Aim: to find the biaxial strain in the (0001) plane at which the volume per atom of HfTi4V2N7 (R3m) reaches 9.52 Å³, within 0.01 Å³. Method: PET-OMat-S calculations in UPET. Calculations can be carried out at the following settings only: -2.25, -1.5, -0.75 and 0 %.

An initial run at 0 % returns 9.69 Å³. At this stage the result is too high, and stretching a crystal usually gives it more volume. Setting -1.5 % is therefore run next. It gives 9.52 Å³. This is within the tolerance, and the search ends.